## A wanted density among crystals that contain sulfur

Task: among 10 crystals that contain sulfur, find one with a density of 3.93 g/cm³, within 0.10 g/cm³. I compute one candidate at a time, using PET-MAD-S 1.6+D3(BJ) in UPET. The mean atomic mass of each candidate is already known:

| candidate | structure | mean atomic mass (u) |
|---|---|---|
| Ga3InS4 | P3m1 | 57 |
| Hg4Te2SeS | Amm2 | 146 |
| Sn2Se3S | C2/m | 84 |
| WTeS | P-6m2 | 114 |
| Ga2HgS4 | I-4 | 67 |
| Mo4TeSe2S5 | Pm | 69 |
| Zr4HfSn3S16 | C2/m | 59 |
| In2TeS | Pmn2_1 | 97 |
| GaS | C2/m | 51 |
| GaInS2 | P-6m2 | 62 |

I rely on a trend seen in earlier results for crystals that contain sulfur: a higher mean atomic mass usually means a higher density.

Hg4Te2SeS comes first. It gives 7.82 g/cm³.

The result is above the target, so the next pick has a lower mean atomic mass. That is Mo4TeSe2S5, with 69 u, and it gives 5.90 g/cm³.

That is above the target. Next is GaS, with a lower mean atomic mass of 51 u. Result: 3.91 g/cm³.

That matches 3.93 g/cm³, so the search ends here.